Search over biaxial strain in the (110) plane for Pt3Sn (Cu3Au type). Goal: density = 18.335 g/cm³ within 0.010 g/cm³. Runs: PET-OMAD-S, UPET 0.3.1. Runs are available only at -2.25, -1.5, -0.75 and 0 %.

Initial setting 0 %, result 18.216 g/cm³. −1.5 % was chosen next because stretching a crystal usually lowers its density and the value so far is too low. It gives 18.425 g/cm³. A line through the last two results gives about −0.85 %. Nearest setting is −0.75 %, result 18.330 g/cm³. That meets the tolerance. No further runs needed.